The question is at which biaxial strain in the (100) plane the density of SiGe (Pmma) reaches 3.73 g/cm³, within 0.01 g/cm³. I answered it with MACE-MPA-0 calculations in MACE 0.3.16. I can only run it at -2.4, -1.2, 0, +1.2 and +2.4 %.

At 0 %, the first result is 3.86 g/cm³. Right now the value is too high. Since stretching a crystal usually lowers its density, I moved to +1.2 %. The value there is 3.79 g/cm³. A linear estimate through the last two runs points to about +2.2 %. +2.4 % is the nearest setting available, and it gives 3.73 g/cm³. That is within the tolerance, so the search stops here.

Here are all the runs, in the order I made them.

```
strain (%)  density (g/cm³)
0                      3.86
1.2                    3.79
2.4                    3.73
```